The strain normal to the plane of Si5Ge5Pb2 (P3m1) should come to -0.7 % (tolerance 0.1 %). The biaxial strain in the (0001) plane is varied, and each setting is calculated with r2SCAN in the unnamed code. We can set up runs at -1.6, -0.8, +0.8 and +1.6 % and at no other setting.

Run 1, at +0.8 %, yields -0.3 %.

A crystal that is stretched in a plane usually gets thinner across it. With the value too high, that points to +1.6 % as the next setting. Result: -0.7 %.

This meets the target of -0.7 %. Search ends.